Target: a bulk modulus of 60.75 GPa (within 0.90 GPa) for AlGa4Sb5 (Imm2). The share of Sb replaced by As is varied and each setting is calculated with MACE-MPA-0 in MACE. Calculations are available only at 40, 60, 80 and 100 %.

A first calculation at 100 % yields 68.36 GPa.

Because the first run, at the end of the range, gave too high a value, all remaining candidates lie on one side. The next is 60 %, with a result of 54.79 GPa.

A straight line through the last two runs reaches the target at about 78 %. The nearest available setting, 80 %, gives 60.49 GPa.

With this run the target of 60.75 GPa is reached within the tolerance, after three runs in all.